Calculations with VASP at the PBEsol level are employed to determine the share of Zn replaced by Mg at which the lattice parameter c of ZnO (wurtzite) equals 5.0983 Å within 0.0100 Å. It should be kept in mind that the available settings are limited to 0, 25, 50, 75 and 100 %.

Starting at 25 %, one obtains 5.1944 Å.

The result exceeds the target, but one run alone does not reveal which way to move, so a further calculation at 0 % follows and gives 5.2263 Å.

As the previous step moved away from the target, the search turns to the opposite side, at 50 %, where the result is 5.1663 Å.

The last step went in the right direction but not far enough, so the next run is made further on, at 75 %, giving 5.0998 Å.

Since this meets the target of 5.0983 Å within the tolerance, the search ended here, having required four runs in all.